At which biaxial strain in the (001) plane does the mean nearest-neighbour distance of C (diamond) come to 1.520 Å, within 0.001 Å? This is answered with PBE in Quantum ESPRESSO 7.5. The calculations cover only the settings -3, -2, -1 and 0 %.

A first run is made at 0 %. The result is 1.546 Å. The next run uses −2 % and gives 1.528 Å. This choice follows from the last result, which was too high, and from the fact that stretching a crystal usually moves its atoms apart. A straight line through the last two runs reaches the target at about −2.9 %. The nearest setting available is −3 %. It gives 1.519 Å. This lies close enough to the target of 1.520 Å. The search stops after three runs.